The goal is a crystal with a density of states near the Fermi level of 0.414 states/eV per atom, within 0.030 states/eV per atom. The candidates are 10 films that contain nickel. We compute them one after another with PBEsol in VASP 6.6.1. Known values of the mean nearest-neighbour distance, from earlier calculations, are listed for each candidate in the table.

```
candidate        crystal structure    film  mean nearest-neighbour distance (Å)
NiSi(100)                     Pnma  12.8 Å                               2.2625
CoNiSi(100)                   Pnma   7.4 Å                               2.2718
Co2Ni2Cu(001)                 Immm  18.6 Å                               2.4051
CoNiPt2(110)                  Pmmm   4.3 Å                               2.5304
Ni2SiGe(010)                Pmn2_1  15.7 Å                               2.2994
NiSe(10-10)              NiAs type  12.7 Å                               2.4316
NiCu2(100)                    Immm   6.2 Å                               2.4158
NiCuSi(110)           half-Heusler   9.5 Å                               2.2927
Zr2ZnNiGe2(010)               Immm   3.8 Å                               2.5503
AlNiCu(110)                   I4mm   4.1 Å                               2.4009
```

The choice of candidates follows a trend in earlier results for films that contain nickel. There, a larger mean nearest-neighbour distance mostly comes with a higher density of states near the Fermi level.

1. The first candidate is Co2Ni2Cu(001). Its density of states near the Fermi level comes out as 1.154 states/eV per atom.
2. The result is too high. We therefore pick a crystal with a smaller mean nearest-neighbour distance: NiSi(100), at 2.2625 Å. It gives 0.427 states/eV per atom.

This lies within the tolerance, so this crystal is the one looked for.